### Finding a target longitudinal speed of sound among crystals that contain tellurium

Among 14 crystals that contain tellurium, one with a longitudinal speed of sound of 3.44 km/s, within 0.10 km/s, is sought. Calculations use PET-OMat-S in UPET 0.3.1, for one candidate at a time.

The following table lists the volume per atom of the candidates. All values come from earlier calculations.

```
candidate           volume per atom (Å³)
SiTeO4 (Cmmm)                      11.22
ZnCd2Te2Se (I-4m2)                 31.86
Zr3Te2Se (Cmcm)                    22.87
Hf4TeSe2S5 (Cm)                    25.15
HfTi2Te3 (P-62c)                   22.27
MgZnHg3Te5 (Imm2)                  34.85
NiPd5Te6 (P-3m1)                   21.44
AlCuTe2 (I-42d)                    27.98
Mg5TeS4 (I-4m2)                    25.09
Ga4TeSeS2 (Pm)                     27.07
Cd2Hg2Te3Se (P3m1)                 35.12
In4TeSeS4 (P1)                     25.29
WTeO6 (P2_1)                       13.59
Hg4TeSeS2 (Amm2)                   30.35
```

Earlier results for crystals that contain tellurium show that those with a larger volume per atom mostly have a lower longitudinal speed of sound. This guides the choice of candidate. SiTeO4 is calculated first. It gives 7.42 km/s. This lies above the target. We therefore try ZnCd2Te2Se, whose volume per atom is larger, at 31.86 Å³. Its result is 3.33 km/s. A linear estimate from the last two results points to a volume per atom near 31.30 Å³. The closest remaining candidate is Hg4TeSeS2 (30.35 Å³). Its result is 2.85 km/s. This result goes the wrong way. By the rule of thumb, Hg4TeSeS2 should have come closer. Clearly the volume per atom is not the only factor. The search continues. Since the result is too low, Ga4TeSeS2 comes next. Its volume per atom of 27.07 Å³ is smaller. The calculation gives 3.39 km/s. This crystal meets the target of 3.44 km/s. No more candidates need testing.